Out of 11 crystals that contain germanium, we want the one with a formation energy of -0.22 eV/atom, give or take 0.02 eV/atom. Each candidate gets its own PBEsol run in GPAW 26.7.0.

The table below shows the volume per atom for each candidate. We have these from earlier calculations.

| candidate | structure | volume per atom (Å³) |
|---|---|---|
| ScNbGe4 | F222 | 16.581 |
| Pt4SiGe | P-6m2 | 14.953 |
| AuPdGe2 | Pmn2_1 | 17.280 |
| Ge4Te3Se | Pm | 25.197 |
| SrPtGe3 | I4mm | 20.292 |
| BeGeAs2 | P3m1 | 19.736 |
| GaGeBiSe4 | I-4m2 | 24.032 |
| CsKGeH6O6 | R3 | 10.778 |
| Cd2SiGeP4 | I-4 | 21.539 |
| SiGeSn | C2/m | 25.283 |
| FeGe2 | I4/mcm | 13.817 |

For crystals that contain germanium, a larger volume per atom mostly goes with a higher formation energy. That is what earlier results show. So it guides our choice.

1. Start with Pt4SiGe. It comes out at -0.36 eV/atom.
2. That's below the target. We go for a larger volume per atom: ScNbGe4, with 16.581 Å³. Result: -0.50 eV/atom.
3. The result for ScNbGe4 moved away from the target. That goes against the rule of thumb. So the volume per atom isn't all that counts. We keep going. To bring the result up, BeGeAs2 was tried, having a larger volume per atom of 19.736 Å³. It gives -0.10 eV/atom.
4. That's above the target. We go for a smaller volume per atom: AuPdGe2, with 17.280 Å³. Result: -0.22 eV/atom.

That is within the tolerance of the target. So we have found it, after four runs.